# Crystals that contain sodium: screening by band gap

Target: a band gap of 2.91 eV (within 0.20 eV) among 9 crystals that contain sodium. Candidates are calculated one at a time with r2SCAN using VASP 6.6.1. Before these calculations, all structures had been relaxed with LDA. The mean atomic mass is already known for each candidate:

| candidate | mean atomic mass (u) |
|---|---|
| Na2MgCd (P6_3/mmc) | 45.7 |
| NaSnP (P6_3mc) | 57.6 |
| Na2CdSe2O6 (R-3m) | 37.5 |
| NaNbO3 (R3c) | 32.8 |
| Na4HgRh2Si (R3m) | 65.8 |
| Na2GeO3 (Cmc2_1) | 27.8 |
| Na2S (antifluorite) | 26.0 |
| NaTaO3 (cubic perovskite) | 50.4 |
| Na4Ag4TeSe2S (I4mm) | 70.1 |

Among crystals that contain sodium, a higher mean atomic mass has mostly gone with a smaller band gap in earlier results. The choice of the next candidate relies on this, within crystals that contain sodium only. A first calculation for Na2GeO3 yields 3.88 eV. This is too high, so a crystal with a higher mean atomic mass is next: Na2CdSe2O6, with 37.5 u. It gives 4.39 eV. With Na2CdSe2O6, the result moved the wrong way despite its mean atomic mass. Other factors play a part, and the search goes on. The next candidate, NaTaO3, has a higher mean atomic mass of 50.4 u and gives 2.85 eV. This crystal is the one sought, and the search ends after three runs.